**Finding the share of Ca replaced by Cd that gives RbCaCl3 (cubic perovskite) a chosen band gap**

This page records a search for the share of Ca replaced by Cd at which the band gap of RbCaCl3 (cubic perovskite) comes to 4.89 eV, with a tolerance of 0.20 eV. All runs use LDA in Quantum ESPRESSO 7.5. Only the settings 0, 25, 50, 75 and 100 % are available for runs.

The first run, at 50 %, gives 3.67 eV.

The value is too low, but one run alone does not tell us which way to move. A second run at 0 % gives 4.81 eV.

That is within the tolerance, and the search is complete.